## Searching crystals of space group P3m1 for a wanted maximum zone-centre phonon frequency without LO shift

We looked for a crystal with a maximum zone-centre phonon frequency without LO shift of 281.0 cm⁻¹, give or take 20.0 cm⁻¹, among 11 crystals of space group P3m1. Candidates were calculated one by one with PET-MAD-S 1.6 in UPET. Earlier calculations give the bulk modulus of each candidate, listed below.

| candidate | bulk modulus (GPa) |
|---|---|
| HfTiAsC | 146.9 |
| BeHgS2 | 68.2 |
| Ga5InSb4As2 | 52.0 |
| Ge5SnTeSe5 | 29.7 |
| TaAl2WN4 | 240.3 |
| Ge11Pb | 55.3 |
| Al2Ga3BiN6 | 166.0 |
| Pb3TeSeS | 46.8 |
| GePb3C2 | 59.0 |
| CsHfTlF6 | 25.9 |
| InBSbP | 77.2 |

For crystals of space group P3m1, earlier results point to a rule: a higher bulk modulus usually means a higher maximum zone-centre phonon frequency without LO shift. That guides the choice of candidates. The first candidate is Ga5InSb4As2, with a maximum zone-centre phonon frequency without LO shift of 256.2 cm⁻¹. That is too low, so next comes a crystal with a higher bulk modulus: GePb3C2, at 59.0 GPa. It gives 467.5 cm⁻¹. Too high. We move to a lower bulk modulus and try Ge11Pb (55.3 GPa), which gives 279.9 cm⁻¹. That fits, so the search stops with this crystal.